We searched 12 nitrogen interstitials in crystals that contain silicon for one with a defect formation energy of 2.76 eV, within 0.20 eV. Each candidate was calculated in turn with PBEsol in VASP. We list below the maximum shift of a host atom of each candidate. The values come from earlier calculations.

| candidate | crystal structure | defect | max. shift of a host atom (Å) |
|---|---|---|---|
| Ta4ZnSiC2 | P-6m2 | N interstitial, cell of 33 atoms | 0.149 |
| Si3N4 | P31c | N interstitial, cell of 29 atoms | 0.986 |
| YTaCu2Si4 | P4mm | N interstitial, cell of 33 atoms | 0.376 |
| CsSi | Cmcm | N interstitial, cell of 37 atoms | 0.301 |
| HfSi5N8 | I-4 | N interstitial, cell of 29 atoms | 0.865 |
| WSi2 | I4/mmm | N interstitial, −1.2% biaxial strain in the (001) plane, cell of 28 atoms | 0.218 |
| Si3Ge3N8 | R3 | N interstitial, cell of 29 atoms | 0.692 |
| MgSiN2 | I-42d | N interstitial, cell of 33 atoms | 0.639 |
| SiGeSnN4 | Pm | N interstitial, cell of 29 atoms | 1.714 |
| CoNiSi4 | Pmmn | N interstitial, cell of 25 atoms | 0.288 |
| Si2GeN4 | Cc | N interstitial, cell of 29 atoms | 0.709 |
| Si4SeN4O | Cm | N interstitial, cell of 31 atoms | 0.463 |

We guided the choice by a trend seen in earlier results for nitrogen interstitials in crystals that contain silicon. Those with a larger maximum shift of a host atom mostly show a higher defect formation energy.

We began with the N interstitial in Si3N4, which gives 4.83 eV. The value is too high. The next candidate, the N interstitial in Si4SeN4O, has a smaller maximum shift of a host atom of 0.463 Å and gives 3.94 eV. To lower the result, we chose the N interstitial in WSi2, whose maximum shift of a host atom is smaller (0.218 Å). This gives 2.86 eV. It is therefore the crystal we were looking for. The search took three runs.